We have 12 crystals that contain mercury and want one whose formation energy is −0.35 eV/atom, plus or minus 0.02 eV/atom. One candidate at a time, we calculate it with PBEsol+D3(BJ) in GPAW 26.7.0.

We can start from what earlier calculations tell us, namely the volume per atom of each candidate:

```
candidate   structure  volume per atom (Å³)
HgPbS2           R-3m                22.077
Hg4TeSe3        P-43m                29.366
BeHgS2            R3m                18.751
AlHgAsSe          R3m                24.753
LaHg3      Cu3Au type                24.417
ZnHgS2            R3m                21.599
HgTe           P6_422                29.384
CdHgS2            R3m                24.408
MgHgS2            R3m                23.336
Hg2PI            P3m1                30.027
ZnCdHgTe3        P3m1                30.826
CdHgS2          P-4m2                24.392
```

Earlier results for crystals that contain mercury show that those with a larger volume per atom mostly have a higher formation energy. That gives us a way to choose the next candidate.

For the first run we take AlHgAsSe and get −0.29 eV/atom.

The result is above the target, so we pick a crystal with a smaller volume per atom, namely MgHgS2 at 23.336 Å³, and get −0.88 eV/atom.

Fitting a straight line through the last two results gives a volume per atom near 24.609 Å³. We pick LaHg3, at 24.417 Å³, the nearest one left, and get −0.43 eV/atom.

Think of it as an interval on the number line, from 24.417 Å³ to 24.753 Å³. That's where the volume per atom ought to be, given the results and the rule behind the search. Every untried candidate lies outside it. The nearest point we actually reached is AlHgAsSe, at −0.29 eV/atom, so the search ends there.